Task: find which of 15 crystals of space group R3 has a mean nearest-neighbour distance of 2.33 Å, within 0.02 Å. The mean nearest-neighbour distance is calculated for one candidate at a time with SevenNet-0 in SevenNet. The table below gives the mean atomic mass of every candidate, known in advance.

```
candidate      mean atomic mass (u)
Li2NbSbO6                      32.5
GaFeSb2O6                      46.5
V2AlGaO6                       29.5
Ga5InAs6                       76.1
SrYTiB2O7                      29.8
LaScIn2O6                      51.0
La2ScInO6                      53.4
LiTi2InO6                      31.3
GaInBi2O6                      69.8
MgZn5Te6                       93.1
AlFeBi2O6                      59.7
Co3IrSi4                       60.2
ZnSnBi2O6                      69.8
Zn4SiGeSn2O12                  39.6
Zn3SeS2                        56.5
```

Among crystals of space group R3, a higher mean atomic mass has mostly gone with a larger mean nearest-neighbour distance in earlier results, and the search uses this to choose the next candidate.

Starting with LiTi2InO6, the calculated mean nearest-neighbour distance is 1.93 Å. Below target. The next candidate, Co3IrSi4, has a higher mean atomic mass of 60.2 u and returns 2.34 Å. This is the crystal that was looked for, and the search ends.